Among 11 crystals of space group Cmcm, I look for one with a maximum zone-centre phonon frequency without LO shift of 336.15 cm⁻¹, within 20.00 cm⁻¹, calculating one candidate at a time with r2SCAN in the unnamed code.

The mean nearest-neighbour distance of each candidate is known from earlier calculations and appears in the table below.

```
candidate  mean nearest-neighbour distance (Å)
BaZnSO                                  2.2849
NiB                                     1.9337
Zr3N2O3                                 2.1051
InI                                     3.2181
TlPbI3                                  3.2841
VGa                                     2.5277
BaMgSO                                  2.3174
Au2GeP2                                 2.3209
ThCuAgS3                                2.4944
BaSe3                                   2.5955
ThRbCuS3                                2.5913
```

I let earlier results for crystals of space group Cmcm guide the choice. In those, the maximum zone-centre phonon frequency without LO shift is mostly lower where the mean nearest-neighbour distance is larger. My first calculation is for InI and gives 81.98 cm⁻¹. The result falls short, so a crystal with a smaller mean nearest-neighbour distance comes next. For BaSe3 (2.5955 Å) I get 275.37 cm⁻¹. The linear estimate from the last two results points to a mean nearest-neighbour distance of about 2.3998 Å. Au2GeP2 is nearest among those left, with 2.3209 Å, and comes out at 563.77 cm⁻¹. Going by a straight line through the last two results, the target lies near a mean nearest-neighbour distance of 2.5376 Å. The closest remaining candidate is VGa, at 2.5277 Å, which gives 318.51 cm⁻¹. This lies within the tolerance, so the search ends with this crystal after four runs.